At which share of I replaced by Cl does the maximum zone-centre vibration frequency of CuI (zinc blende) come to 215 cm⁻¹, within 4 cm⁻¹? This question is addressed by PET-OMAD-S calculations performed with UPET. The search is restricted to the discrete settings 0, 25, 50 and 75 %.

The first calculation, at 0 %, gives 155 cm⁻¹. The starting setting lay at the end of the available range and produced a value that was too low. Only settings on one side are thus admissible, and 25 %, tested next, gives 197 cm⁻¹. The last step moved in the right direction but not far enough, so the next run is at 50 %, further along. It gives 214 cm⁻¹. The target is reproduced within the tolerance, and the search terminates at this point.